In this example, runs with r2SCAN in VASP 6.6.1 are made at different settings of pressure until the Fermi velocity of Sb (bcc) lies within 0.04 ×10⁵ m/s of 15.53 ×10⁵ m/s. Only the settings 0, 1, 2 and 4 GPa can be computed.

Starting at 1 GPa, the calculation gives 14.98 ×10⁵ m/s.

The value is too low. To learn which way it moves, a second run is made at 2 GPa, and the result is 15.16 ×10⁵ m/s.

A straight line through the last two runs reaches the target at about 4.1 GPa. The nearest available setting is 4 GPa, which gives 15.51 ×10⁵ m/s.

The run at 4 GPa gives 15.51 ×10⁵ m/s, close enough to 15.53 ×10⁵ m/s. The search ends here after three runs.